KLaRu2O6 (P4/mmm): solving for the biaxial strain in the (001) plane at a wanted volume per atom

The aim is the biaxial strain in the (001) plane at which KLaRu2O6 (P4/mmm) has a volume per atom of 11.752 Å³ (tolerance 0.040 Å³). Runs were done with PBEsol in VASP 6.6.1. Only -3, -1.5, 0, +1.5 and +3 % can be run, and nothing in between.

At 0 % the result is 11.917 Å³. The value so far is too high. Since stretching a crystal usually gives it more volume, the next setting to try is -3 %, which gives 11.571 Å³. A straight-line estimate through the last two runs gives about -1.4 %. Running the nearest setting, -1.5 %, yields 11.727 Å³. This meets the target within the tolerance. Total: three runs.